### Nb2AsP (Pc) and pressure: a step-by-step search for a wanted volume per atom

Our question is at what pressure the volume per atom of Nb2AsP (Pc) reaches 15.861 Å³, allowing a tolerance of 0.050 Å³. To answer it, we run calculations with PBE in VASP. Only 0, 3, 6 and 12 GPa are available as settings for the runs, and any answer must be chosen from among them.

A first run at 0 GPa gives us 16.837 Å³. Because the current value is too high, we need to push it the other way. Here a basic physical fact helps: pressure lowers the volume per atom. Following it, we choose 6 GPa and obtain 16.304 Å³. From a linear estimate based on the latest two runs, the target should be reached at about 11.0 GPa. We choose 12 GPa as the nearest setting and obtain 15.843 Å³. The result lies within the tolerance, which means the search is finished. Reaching 15.861 Å³ took three runs.